# Among crystals that contain arsenic: a crystal with a target volume per atom

A volume per atom of 31.29 Å³ is wanted, within 0.70 Å³. The candidates are 13 crystals that contain arsenic. Each is calculated in turn, with PBE in GPAW. Known values of mean atomic mass are given for all candidates in the following table.

| candidate | structure | mean atomic mass (u) |
|---|---|---|
| GaIn3Sb2As2 | P3m1 | 101 |
| AlAs | NiAs type | 51 |
| Mg2AsI | R3m | 63 |
| La2Be3As4 | P-6m2 | 67 |
| In3AsPN | P3m1 | 77 |
| Al2In2BiSbAs2 | Pmm2 | 96 |
| LiMnAs | P4/nmm | 46 |
| Cu2GeAsP | P4mm | 61 |
| CoAs2 | Pnnm | 70 |
| Mg2HgAsP | P3m1 | 71 |
| CdSnBiAs | R3m | 129 |
| Al2AsP | R3m | 40 |
| Al2FeCoAs2 | R-3m | 53 |

For crystals that contain arsenic, earlier results indicate that mean atomic mass and volume per atom mostly rise together. The candidates are chosen with this in mind.

1. The search begins with In3AsPN. It gives 23.66 Å³.
2. The value is too low. The next candidate, GaIn3Sb2As2, has a higher mean atomic mass (101 u). For it, 31.40 Å³ is obtained.

With this crystal, the search is complete after two runs.